Goal: the thickness of a film with (110) faces where FeNi (P4/mmm)'s net spin moment per atom comes to 1.834 μB, within 0.005 μB. Calculations are done with r2SCAN in the unnamed plane-wave code. The structures come from an earlier relaxation with PBEsol. The choice of setting is limited to 5.2, 7, 8.7 and 10.5 Å.

We begin at 5.2 Å and get 1.870 μB. Run one used an end setting and came out too high. That leaves settings on one side only. Next is 7 Å, which gives 1.833 μB. That is close enough. The search took two runs.